**In search of the right pressure: the lattice parameter a of Pt3TeSe4S (Cm)**

The aim here is to find the pressure at which Pt3TeSe4S (Cm) attains a lattice parameter a of 11.88 Å, to within 0.03 Å. The answer comes from calculations with r2SCAN+D3(BJ), run in GPAW. Calculations are available only at the following settings: 0, 1, 2 and 3 GPa.

At 0 GPa, the starting point, the calculation returns 12.27 Å. It is well established that pressure usually shortens the lattice parameters. As the current result was too high, the setting 1 GPa was the sensible next choice, and it returned 12.04 Å. The two latest results, joined by a straight line, suggest about 1.7 GPa. At 2 GPa, the closest available value, the calculation gives 11.89 Å. The result falls within the tolerance, which concludes the search.